### Dependence of the density of Zr4ZnGeC2 (P-6m2) on strain along [11-20] under uniaxial stress

Calculations with SevenNet-0 in SevenNet 0.13.0 serve to find the strain along [11-20] under uniaxial stress that brings the density of Zr4ZnGeC2 (P-6m2) to 6.37 g/cm³, to within 0.01 g/cm³. Calculations are available only at -2.4, -1.2, 0, +1.2 and +2.4 %, so the answer must be chosen from these settings.

A first calculation at 0 % yields 6.40 g/cm³.

Because stretching a crystal usually lowers its density, a value that is too high calls for a move to +1.2 %. That setting gives 6.37 g/cm³.

With 6.37 g/cm³ at +1.2 %, the target of 6.37 g/cm³ is met after two runs.